The lattice parameter c of TaNb2VN4 (R3m) is to reach 29.5845 Å within 0.0090 Å. The pressure needed is found by calculations with PET-OMat-S in UPET. Runs are possible only at 0, 1.5, 3 and 4.5 GPa.

First run at 0 GPa gives 29.7533 Å.

3 GPa comes next, because the value is too high and pressure usually shortens the lattice parameters. It yields 29.6367 Å.

The last two runs, joined by a straight line, put the target near 4.3 GPa. At 4.5 GPa, the closest setting available: 29.5818 Å.

That matches 29.5845 Å within tolerance, and the search stops here, after three runs.